# The shear strain between [001] and [110] that gives NaNbO3 (P4mm) a chosen mean nearest-neighbour distance

The target is a mean nearest-neighbour distance of 2.042 Å for NaNbO3 (P4mm), within 0.002 Å. The setting to vary is shear strain between [001] and [110]. Each run uses PBEsol in Quantum ESPRESSO 7.5. The settings at which a calculation may be performed are restricted to 0, +1.8, +3.6 and +5.4 %.

Start at +5.4 %. The result is 2.007 Å. An end setting was tried first, and the value was too low. The remaining settings all lie on one side of it. Next comes +3.6 %, which gives 2.011 Å. The direction was right. The step was too short. So +1.8 % is next, and it gives 2.015 Å. Progress, but not enough. The next run goes further, to 0 %. The result is 2.041 Å. This is within the tolerance. The search ends here.